The mean nearest-neighbour distance of Ge2N2O (Imm2) should come to 1.691 Å, within 0.006 Å. Calculations in the unnamed code with PBE show at which share of Ge replaced by Si this happens. Runs are possible only at 0, 25, 50, 75 and 100 %.

Starting at 100 %, the calculation returns 1.677 Å. The first run uses the setting at one end of the range and gives a value that is too low. Only settings on one side remain, so 50 % comes next. It gives 1.708 Å.

A straight line through the last two runs reaches the target near 77 %. The nearest available setting is 75 %, which gives 1.693 Å. The result is close enough to the target of 1.691 Å. The search stops here.

In order of execution, the runs are as follows.

```
share replaced (%),mean nearest-neighbour distance (Å)
100,1.677
50,1.708
75,1.693
```